The question for this part of the work was which of 12 crystals that contain cadmium reaches an electronic permittivity of 5.8, within 0.1. We answered it with r2SCAN calculations in the unnamed code, one candidate after another. Previous calculations provide the minimum direct gap for all candidates, which are summarised in the table that follows.

| candidate | structure | minimum direct gap (eV) |
|---|---|---|
| RbCdF3 | cubic perovskite | 5.618 |
| Cd2SiO4 | I4/mmm | 2.665 |
| Zn4CdSe2S3 | R3m | 1.838 |
| CdGeO3 | R-3 | 2.487 |
| MgCd2Se3 | Cc | 1.742 |
| Cd4SeS3 | P-43m | 1.381 |
| Mg2Zn2CdS5 | Imm2 | 2.657 |
| Cd3Br2Cl2F2 | Fmmm | 2.950 |
| CaMg2ZnCd2O6 | Cm | 1.780 |
| Zn3CdSe2S2 | R3m | 1.792 |
| Cd3Br4F2 | I4/mmm | 2.553 |
| BeCd4Se5 | I-4 | 1.487 |

The selection was guided by the trend seen earlier for crystals that contain cadmium, in which a larger minimum direct gap mostly comes with a lower electronic permittivity.

For CaMg2ZnCd2O6, the first candidate, the electronic permittivity turned out to be 3.8. As that fell short of the target, Cd4SeS3 followed, a crystal with a smaller minimum direct gap (1.381 eV), and it gave 5.8. That matches the target of 5.8, and the search was complete.